I search for the biaxial strain in its plane at which the mean nearest-neighbour distance of ZrHf3Se8 (single layer) comes to 2.691 Å, accepting a deviation of 0.001 Å. Each run is a CHGNet 0.3.0 calculation in the chgnet package. Runs are only possible at 0, +0.75, +1.5 and +2.25 %.

The first run, at 0 %, gives 2.687 Å. So far the value is too low. From physics, stretching a crystal usually moves its atoms apart. I therefore continue with +0.75 %, and the result is 2.691 Å. This satisfies the tolerance, so no further run is needed.